We want to find, among 12 crystals of space group P3m1, a crystal with a transverse speed of sound of 1.5 km/s, allowing 0.1 km/s either way. The transverse speed of sound is calculated one candidate after another with PBEsol in GPAW.

We start from what earlier calculations have already established, namely the volume per atom of each candidate, given in the table that follows.

```
candidate  volume per atom (Å³)
Al3AsP2                    21.3
CdZnS2                     21.8
MnFeNi                     10.3
Ge2SnS3                    20.6
AlNiRu                     12.6
MgCdHgTe3                  33.9
LuYO3                      12.9
MgHg2S3                    24.5
GeSnSeS                    23.8
MgZnAsI                    29.4
ZnCdTe2                    30.7
B3BiSbAs                   17.1
```

For crystals of space group P3m1, earlier results indicate that volume per atom and transverse speed of sound mostly run against each other. A larger volume per atom tends to mean a smaller value of transverse speed of sound, and we let this steer the search. The first candidate is LuYO3, and its transverse speed of sound comes out as 2.5 km/s. Since the result is too high, we choose Al3AsP2, whose volume per atom of 21.3 Å³ is larger. The calculation gives 3.9 km/s. Contrary to our rule of thumb, Al3AsP2 takes us further from the target. Clearly the volume per atom does not decide everything, and the search goes on. We are above the target and therefore move to a larger volume per atom. For MgCdHgTe3, at 33.9 Å³, we find 1.5 km/s. This crystal is therefore the one we were looking for.